Reaching a wanted density in SiGeSn2O8 (P2/m) by adjusting the biaxial strain in the (001) plane

Using MACE-MPA-0 in MACE, we search for the biaxial strain in the (001) plane at which the density of SiGeSn2O8 (P2/m) equals 6.104 g/cm³ to within 0.009 g/cm³. We should keep in mind that runs are possible only at -3, -2, -1 and 0 %.

We begin at 0 %, where the calculation yields 6.045 g/cm³. We know that stretching a crystal usually lowers its density. With the current value too low, this points us toward −1 %, and the run there gives 6.101 g/cm³. Since this is within the tolerance of the target, the search ends at this point.